The question for TlS (I4/mcm) is this: at which share of Tl replaced by Ga does its mean nearest-neighbour distance come to 2.47 Å, within 0.01 Å? Calculations with r2SCAN in VASP will tell us. The only settings at which we can run the calculation are 0, 25, 50, 75 and 100 %.

The search opens with a run at 75 %, which gives 2.49 Å.

We are above the target and need a second point to see which way to go. At 25 % the calculation gives 2.76 Å.

Since the last step took us away from the target, we try 100 %, on the opposite side, where the calculation gives 2.47 Å.

Since this is within the tolerance of the target, the search ends at this point.